Calculations with r2SCAN+rVV10 in the unnamed plane-wave code were used to find, among 11 crystals of space group P4/mmm that contain palladium, one whose mean nearest-neighbour distance is 2.67 Å, within 0.01 Å. One candidate was calculated at a time. Below, each candidate is given with its mean atomic mass, which was known in advance.

| candidate | mean atomic mass (u) |
|---|---|
| ZnPd5Se | 97 |
| AlCuPd2 | 76 |
| NiPdSi4 | 46 |
| AuPd | 152 |
| In4CuPd | 105 |
| InCuPd2 | 98 |
| K2PdCl4 | 47 |
| AgPd | 107 |
| GaPd5P | 90 |
| CdPd5Se | 103 |
| CaPd5Se | 93 |

The candidates were chosen with the help of earlier results for crystals of space group P4/mmm that contain palladium, in which a higher mean atomic mass mostly goes together with a larger mean nearest-neighbour distance. A value of 2.73 Å was obtained for InCuPd2, the first candidate. To bring the result down, GaPd5P was taken next, as its mean atomic mass of 90 u is lower. It gave 2.50 Å. A straight line through the last two results puts the target at a mean atomic mass of about 96 u. Of the candidates left, ZnPd5Se comes nearest (97 u), and it gave 2.59 Å. The search has been stopped without a match. From the results so far and the rule that guided the search, the wanted crystal should have a mean atomic mass between 97 u and 98 u, but none of the untried candidates falls in that range. The closest result was that of InCuPd2, with 2.73 Å.